The lattice parameter b of GeSe (single layer) should come to 4.2611 Å, within 0.0020 Å. The question is which share of Se replaced by S achieves this, and PBE calculations in GPAW settle it. The calculations could be run only at 0, 25, 50, 75 and 100 %.

We start at 50 %. The result is 4.2965 Å. So far the value is too high. To learn which way to move, we also run at 100 %. That gives 4.3699 Å. A linear estimate from the last two runs puts the target near 26 %. We run at 25 %, the nearest setting. The result is 4.2668 Å. The value moved toward the target but did not reach it. The next run, at 0 %, goes further. It gives 4.2566 Å. The search stops here with no setting that fits. Neighbouring settings 0 % and 25 % give results on either side of 4.2611 Å. Neither is within the tolerance. Setting 0 % comes closest, with 4.2566 Å. Linear interpolation puts the target at around 11 %.